At which strain along [001] under uniaxial stress does the density of Zr2TiPdSi4 (Pm) come to 5.87 g/cm³, within 0.01 g/cm³? This is determined with PBEsol in Quantum ESPRESSO 7.5. No settings other than 0, +1.5, +3 and +4.5 % were considered in the runs.

The first calculation, at +4.5 %, results in 5.81 g/cm³. It is known that stretching a crystal usually lowers its density. As the current value is too low, +1.5 % is run next and gives 5.87 g/cm³. This result lies within the tolerance, so no further runs are made.